### Target Fermi velocity search across crystals with the rock-salt structure

Task: among 11 crystals with the rock-salt structure, locate one whose Fermi velocity lies within 0.30 ×10⁵ m/s of 8.21 ×10⁵ m/s. Each candidate gets its own PBEsol+SOC calculation in Elk 10.4.9. We take structures that were relaxed beforehand with r2SCAN, not with the method of these calculations.

We already have the mean atomic mass of each candidate, listed here:

| candidate | mean atomic mass (u) |
|---|---|
| ZrC | 51.62 |
| InAs | 94.87 |
| TaC | 96.48 |
| GaBi | 139.35 |
| NbC | 52.46 |
| FeS | 43.95 |
| InP | 72.90 |
| GaAs | 72.32 |
| TiC | 29.94 |
| FeO | 35.92 |
| FeSe | 67.41 |

The choice follows a trend from earlier results: in crystals with the rock-salt structure, the mean atomic mass and Fermi velocity mostly rise together, so a higher mean atomic mass points to a higher Fermi velocity. First candidate: FeO. Its Fermi velocity comes out at 3.07 ×10⁵ m/s. Below target, so a higher mean atomic mass is next: InAs (94.87 u) gives 8.02 ×10⁵ m/s. That matches 8.21 ×10⁵ m/s, and the search ends with this crystal after two runs.